Locating the pressure at which AlFeO3 (R32) reaches the wanted minimum direct gap

Task for AlFeO3 (R32): tune the pressure until the minimum direct gap hits 0.683 eV, within 0.004 eV. All runs use PBEsol in VASP 6.6.1. The only settings we can calculate are 0, 2, 4 and 6 GPa.

We begin with 0 GPa, which yields 0.738 eV. At the extreme setting tried first, the value is too high, so only one direction is open. The next run takes 2 GPa and returns 0.712 eV.

We fit a straight line to the last two runs, which hits the target near 4.2 GPa. The run at 4 GPa, closest to that, gives 0.685 eV. That is within the tolerance. The search takes three runs in total.